Among 14 crystals of space group R-3m, which one has a Young's modulus equal to 56.70 GPa, to within 10.00 GPa? We answer this by calculating the Young's modulus of candidates in turn, using PET-MAD-S 1.6 in UPET 0.3.1. We begin with the volume per atom of each candidate, known from previous calculations and set out below.

| candidate | volume per atom (Å³) |
|---|---|
| Ca6As3P | 31.79 |
| SrLa | 42.47 |
| Ti2SiC | 13.04 |
| LiYS2 | 20.42 |
| Zn6Sb3As | 23.45 |
| Ta3WC4 | 10.90 |
| ZrTa4C5 | 11.47 |
| NaAsF4 | 12.60 |
| Ti3Nb2N5 | 10.03 |
| Sr2NF | 19.06 |
| SrPbF4 | 16.80 |
| NaAgCl2 | 21.89 |
| CsRbH2 | 29.29 |
| ScHfN2 | 11.50 |

Previous results for crystals of space group R-3m suggest that a larger volume per atom generally accompanies a lower Young's modulus. The choice of candidate is guided by this.

We begin with ZrTa4C5, and its Young's modulus is found to be 371.24 GPa. Since the value is too high, we choose Ca6As3P, with a larger volume per atom of 31.79 Å³, and obtain 50.60 GPa. With this result we have found the crystal sought, and the search ends.